So for HgCdSe2 (Pmn2_1), we're looking for the share of Se replaced by Bi where the lattice parameter c comes out at 6.265 Å, within 0.010 Å. The runs are MACE-MPA-0, done in MACE. We can't pick any setting we like. We can run at 0, 6.25, 12.5 and 25 %, and only there.

We start at 12.5 %. That gives 6.367 Å. We're above the target. Which way to move? One run can't say. So we try 6.25 %, and get 6.313 Å.

The straight line through the last two results reaches the target near 0.7 %. So next is 0 %, the closest we have. That gives 6.267 Å. That is inside the tolerance. We end the search after three runs.